## Finding the share of P replaced by Sb at which Ga5AsP4 (I-4) reaches a target Debye temperature

Goal: find the share of P replaced by Sb that gives Ga5AsP4 (I-4) a Debye temperature of 354.0 K, to within 7.0 K. Method: PET-OMat-S+D3(BJ) in UPET 0.3.1. The available settings are 0, 25, 50, 75 and 100 %. No other values can be run.

Starting at 75 % gives 286.8 K. This is too low. One run does not show which way to go. So a second run is made at 50 %. It gives 316.9 K. Draw a straight line through the last two points. It hits the target near 19 %. The next run is at 25 % and gives 353.9 K. The tolerance is met, and no further run is needed.